### Which thickness of a film with (001) faces puts the mean nearest-neighbour distance of CoPt (Pmma) where I want it

Question for this entry: at which thickness of a film with (001) faces does the mean nearest-neighbour distance of CoPt (Pmma) come to 2.5687 Å (within 0.0010 Å)? I answer it with PBEsol runs in GPAW. Runs are possible at 4.6, 9.1, 13.7 and 18.2 Å and at no other setting.

At 9.1 Å the result is 2.5592 Å. The value is below the target. To find out which way to move, I ran 13.7 Å, which gives 2.5692 Å. This is within tolerance, so the search ends after two runs.